Search among crystals that contain zirconium for a target longitudinal speed of sound

Which of 10 crystals that contain zirconium reaches a longitudinal speed of sound of 5.35 km/s? A deviation of up to 0.08 km/s is accepted. The candidates are calculated one after the other, using LDA in VASP 6.6.1. For each candidate, the mean atomic mass is already known. It is given below.

| candidate | mean atomic mass (u) |
|---|---|
| ZrPtGe (half-Heusler) | 119.64 |
| ZrN (NiAs type) | 52.62 |
| Ca2ZrPbO6 (P4/mmm) | 47.46 |
| Ba2ZrPbO6 (P4/mmm) | 66.91 |
| Sr2ZrPbO6 (P4/mmm) | 56.97 |
| Li2ZrMoO6 (R-3) | 29.70 |
| ZrTiNi2Ge2 (P-4m2) | 66.96 |
| ZrGe (rock salt) | 81.93 |
| ZrS (rock salt) | 61.64 |
| BaSrZrSnO6 (F-43m) | 53.09 |

Earlier results cover crystals that contain zirconium. Within this group, the longitudinal speed of sound is mostly lower when the mean atomic mass is higher. This trend guides the next choice.

The first calculation is for Ba2ZrPbO6. The result is 6.00 km/s.

Since the value is too high, ZrGe follows. Its mean atomic mass of 81.93 u is higher. The calculation gives 5.33 km/s.

The condition is fulfilled by this crystal. No further candidates are examined.